Matching a set density: survey of crystals of space group P312 that contain oxygen

Which of 8 crystals of space group P312 that contain oxygen has a density of 5.863 g/cm³, within 0.060 g/cm³? Candidates are calculated one by one, using PBEsol in SIESTA. The candidates and their known mean atomic masses are listed below.

<table>
<tr><th>candidate</th><th>mean atomic mass (u)</th></tr>
<tr><td>LuTiSeO6</td><td>44</td></tr>
<tr><td>SrBiAsO6</td><td>52</td></tr>
<tr><td>SrMoSnO6</td><td>44</td></tr>
<tr><td>LuTiSO6</td><td>39</td></tr>
<tr><td>BaNbSbO6</td><td>50</td></tr>
<tr><td>MoSnPbO6</td><td>58</td></tr>
<tr><td>CaMoSnO6</td><td>39</td></tr>
<tr><td>PbSbAsO6</td><td>56</td></tr>
</table>

Past results for crystals of space group P312 that contain oxygen suggest that a higher mean atomic mass mostly means a higher density, and this is used to guide the search. The first candidate is SrMoSnO6, with a density of 5.040 g/cm³. This is below the target, so a crystal with a higher mean atomic mass was chosen next: SrBiAsO6, whose mean atomic mass is 52 u. It gives 5.893 g/cm³. The result lies within tolerance of the target of 5.863 g/cm³, so the search closes with this crystal.